Among 8 crystals of space group Ama2 that contain arsenic, we are looking for one with a lattice parameter b of 8.1149 Å, within 0.0100 Å. We compute the lattice parameter b for one crystal after another, using PBEsol in VASP. The mean atomic mass is known for each crystal on the list:

```
candidate,mean atomic mass (u)
In2AsP,83.9
MgZnSn2As4,78.3
ZnBePb2As4,98.6
Cd2SiSnAs4,83.9
MgGa2SiAs4,61.4
Zn2SnPbAs4,94.5
Al2Ga2SbAs2P,62.0
Zn2GeSnAs4,77.7
```

We can use a trend from earlier results: among crystals of space group Ama2 that contain arsenic, the mean atomic mass and the lattice parameter b mostly rise together. So when the lattice parameter b should be larger, we pick a candidate whose mean atomic mass is higher. We begin with ZnBePb2As4. The calculation gives 8.1873 Å. Too high. Zn2SnPbAs4, whose mean atomic mass is 94.5 u, is lower in mean atomic mass and gives 8.3275 Å. That went the wrong way: Zn2SnPbAs4 took us away from the target. The mean atomic mass is only a rough guide. Result too high. Next candidate Zn2GeSnAs4, mean atomic mass 77.7 u, lower than before. Result 8.1115 Å. So this crystal is the one we wanted, and we are done.